This memo records a search for the pressure at which Hf2Nb2VC5 (R3m) has a lattice parameter c of 38.145 Å, within 0.010 Å, using PBEsol in VASP. The set of permitted settings is 0, 1.5, 3 and 4.5 GPa. Runs outside this set are not possible.

At 0 GPa, the first result is 38.341 Å. Status: too high. Because pressure usually shortens the lattice parameters, the search moves to 1.5 GPa, which yields 38.276 Å.

A straight line through the last two runs reaches the target at about 4.5 GPa. The nearest available setting is 4.5 GPa, which gives 38.150 Å. The target of 38.145 Å is met within tolerance, and the search stops here.